**Finding a match for a specified band gap among crystals of space group Ima2**

The goal was to identify which of 8 crystals of space group Ima2 has a band gap of 3.294 eV to within 0.090 eV. For this purpose, the band gap was calculated with r2SCAN in GPAW 26.7.0, one candidate after another. Prior to these calculations, the crystal structures were relaxed with PBE.

The mean atomic mass of each candidate is already known and is listed in the following table.

```
candidate,mean atomic mass (u)
K2NaAlAsP,39.0
Sr2In2O5,53.9
GaAlN2,31.2
Na3LiBrCl3,32.8
GeSnN2,54.8
YZr2Al3Ni3,58.7
GaAlP2,39.7
In2Pb2O5,80.4
```

For crystals of space group Ima2, a higher mean atomic mass has mostly been found alongside a smaller band gap in earlier results, which informed the order in which candidates were examined.

The initial calculation, for In2Pb2O5, gives 1.676 eV. As the value lies below the target, the search continued with YZr2Al3Ni3, which has a lower mean atomic mass of 58.7 u and gives 0.000 eV. The value for YZr2Al3Ni3 departs further from the target, against the expected trend, so the mean atomic mass evidently does not determine the outcome on its own. We nevertheless continued the search. As the value lies below the target, the search continued with GaAlN2, which has a lower mean atomic mass of 31.2 u and gives 3.235 eV. The crystal thus meets the target of 3.294 eV within the tolerance and is the one the search was aimed at.